Candidates are drawn from 12 crystals of space group Im-3m, and for each in turn the density is calculated with PBE in VASP. The aim is a value of 4.725 g/cm³, within 0.500 g/cm³. The known mean atomic masses of the candidates are as follows.

```
candidate,mean atomic mass (u)
GaS3,41.5
HgSi4,62.6
Ta4O,148.0
In4Ru,112.1
VH4,11.0
Sr4La,97.9
Os4C,154.6
Si4Ge,37.0
Cd4S,96.3
Ir3O,148.2
TaW3O4,99.6
Y4I,96.5
```

Within crystals of space group Im-3m, earlier work shows that a higher density is mostly found together with a higher mean atomic mass, and candidates are chosen accordingly.

Starting with Si4Ge, one obtains 3.247 g/cm³. The result falls short of the target. The next candidate is therefore HgSi4, whose mean atomic mass is higher at 62.6 u, and it yields 4.705 g/cm³. The result falls within the tolerance of the target, so this is the crystal being sought.